Ta2O5 (Cmmm): setting the density by biaxial strain in the (010) plane

This entry tracks a search over biaxial strain in the (010) plane for Ta2O5 (Cmmm). The target is a density of 7.77 g/cm³ within 0.01 g/cm³, and each run uses PET-MAD-S 1.6 in UPET 0.3.1. Available settings for the runs: -1.5, -1, -0.5 and 0 %, and no others.

Run 1, at -1 %, comes out at 7.71 g/cm³. Because stretching a crystal usually lowers its density, a value that is too low means stepping toward -1.5 %. Result: 7.77 g/cm³. Close enough to 7.77 g/cm³. Done after two runs.